The question is at which number of layers the band gap of AlSe (C2/m) reaches 1.300 eV, within 0.020 eV. Calculations with rev-vdW-DF2 in VASP 6.6.1 answer it. Only the settings 1, 2, 3 and 5 layers are available for runs.

The first run, at 3 layers, gives 1.375 eV.

The target is lower. With one run only, the way to go is unclear. The next run is at 5 layers. It gives 1.298 eV.

This value counts as a match for the target of 1.300 eV. The search ends here.